**Finding a target shear modulus among crystals that contain hafnium**

This page records a search among 11 crystals that contain hafnium for a shear modulus of 16.0 GPa, within 4.0 GPa. Each candidate is calculated in turn with SevenNet-0 in SevenNet. The volume per atom of each candidate, known from earlier calculations, is listed in the table below.

\begin{tabular}{lrr}
\hline
candidate & structure & volume per atom (Å³) \\
\hline
HfGeO4 & P2\_1 & 25.6 \\
Hf5AlSiC3 & R3m & 15.6 \\
Zr2HfTi3N6 & C2/m & 10.9 \\
HfNF & Pmn2\_1 & 13.9 \\
HfTiW2Si4 & Pm & 15.1 \\
ZrHfSnS6 & P3m1 & 21.1 \\
HfCrC2 & R-3m & 10.4 \\
HfO2 & rutile & 12.7 \\
Hf4CN2 & I4/mmm & 13.7 \\
HfTiPC & P4/mmm & 14.6 \\
HfV3CN3 & P4mm & 9.8 \\
\hline
\end{tabular}

Earlier results for crystals that contain hafnium show that those with a larger volume per atom mostly have a lower shear modulus. This was used to guide the choice of candidates.

The first candidate is HfTiW2Si4, for which 38.8 GPa is obtained. Since the value is too high, a larger volume per atom is looked for. Hf5AlSiC3 (15.6 Å³) is chosen and gives 71.0 GPa. For Hf5AlSiC3, the value moved away from the target, contrary to the rule of thumb. The volume per atom is therefore not the only factor, and the search goes on. With the result above the target, ZrHfSnS6 is calculated next, as its volume per atom of 21.1 Å³ is larger. This yields 21.7 GPa. The result is above the target. HfGeO4, whose volume per atom is larger (25.6 Å³), is calculated next, and 18.3 GPa is obtained. 18.3 GPa is calculated for HfGeO4, so the target is met.